Screening crystals that contain lead by maximum zone-centre phonon frequency without LO shift

Among 13 crystals that contain lead, we want the one that reaches a maximum zone-centre phonon frequency without LO shift of 275.71 cm⁻¹, within 30.00 cm⁻¹. We compute the maximum zone-centre phonon frequency without LO shift with r2SCAN+rVV10 in VASP, one crystal after another. We know the mean nearest-neighbour distance of every candidate from earlier calculations. The table shows them.

```
candidate    structure  mean nearest-neighbour distance (Å)
Pb2Bi2Se5        P-3m1                                 2.96
PbS             P4/nmm                                 2.84
AlPbTe3          P-31m                                 2.83
PbF2          fluorite                                 2.55
PbTe         rock salt                                 3.25
GePb       zinc blende                                 2.73
TiSnPb2O6       P4/mmm                                 2.13
ZrTiPb2O6       P4/mmm                                 2.14
Pb2SeS          P4/nmm                                 2.97
HfTiPb2O6       P4/mmm                                 2.14
PbI2         CdI2 type                                 3.24
GePbC2           P-6m2                                 2.03
PbSe              Cmcm                                 2.81
```

Among crystals that contain lead, a larger mean nearest-neighbour distance mostly goes with a lower maximum zone-centre phonon frequency without LO shift, judging by earlier results. That guides our choice here.

1. First up is PbSe. It comes out at 143.13 cm⁻¹.
2. Too low. We move to a smaller mean nearest-neighbour distance and take PbF2, whose mean nearest-neighbour distance is 2.55 Å. It gives 255.47 cm⁻¹.

Here we find it: this is the crystal we are after.